# Matching a required effective electron mass within a set of crystals that contain silicon

Candidates: 12 crystals that contain silicon. Wanted: an effective electron mass of 0.50 mₑ, allowing 0.02 mₑ. Each is calculated in turn with PBEsol in VASP. Previously calculated band gap per candidate:

```
candidate           band gap (eV)
SiGePbN4 (Pm)               0.476
HfSiSe4 (I4_1/amd)          0.666
SiO2 (I-4m2)                5.757
SiSn3O8 (P2/m)              1.351
ZrSi2GeO8 (P-1)             2.530
SiC (wurtzite)              2.116
K8Si3SnO12 (Pm)             3.037
Mg2SiSnN4 (Aem2)            1.446
Si3SnO8 (P-4)               3.870
Si3SnC4 (Pmm2)              0.823
SiSnPb2O6 (R-3)             1.395
Cd2SiGeO6 (R3)              2.002
```

Within crystals that contain silicon, earlier results suggest that a larger band gap mostly means a larger effective electron mass. Candidates picked with that in mind.

For HfSiSe4, taken first, the calculated effective electron mass is 0.19 mₑ.

Result below target. Next candidate K8Si3SnO12, whose band gap of 3.037 eV is larger. It gives 0.49 mₑ.

Match found: this is the crystal that was looked for. Search closed.